Which of 14 crystals that contain oxygen has a density of 6.2 g/cm³, within 0.2 g/cm³? The density is calculated with PBE in VASP 6.6.1, one candidate at a time.

The mean atomic mass, already known, is listed for each candidate:

```
candidate                  mean atomic mass (u)
BaSrHfTiO6 (Pmmm)                         54.73
CoP2O6 (C2/c)                             24.10
Hf2Si4SnPbO16 (Imm2)                      43.80
SrLi2MgP2O8 (P-3)                         22.55
Ti2CoNiO6 (R3)                            30.94
Ga2O3 (P-3m1)                             37.49
CaNdTaZnO6 (F-43m)                        52.66
ZnSnO3 (Ibam)                             46.42
Na2VBiO6 (R3)                             40.19
NdNiO3 (cubic perovskite)                 50.19
NbV2WO8 (P2/m)                            42.22
Sr2ZrHfO6 (Amm2)                          54.09
Ta2Mn2O7 (Fd-3m)                          53.07
Ta2NbWO8 (C2/m)                           63.89
```

Among crystals that contain oxygen, earlier results indicate that a higher mean atomic mass mostly goes with a higher density. The choice of candidates was guided by this.

The first candidate is Hf2Si4SnPbO16. Its density comes out as 7.0 g/cm³. To bring the value down, Ga2O3 is calculated (mean atomic mass 37.49 u, lower): 5.3 g/cm³. Linear estimate: mean atomic mass about 40.83 u. The closest remaining candidate is Na2VBiO6, at 40.19 u. Result: 5.4 g/cm³. This is too low, so a crystal with a higher mean atomic mass is taken next: NbV2WO8, with 42.22 u. It gives 6.4 g/cm³. This matches the target within the tolerance, and the search ends with this crystal.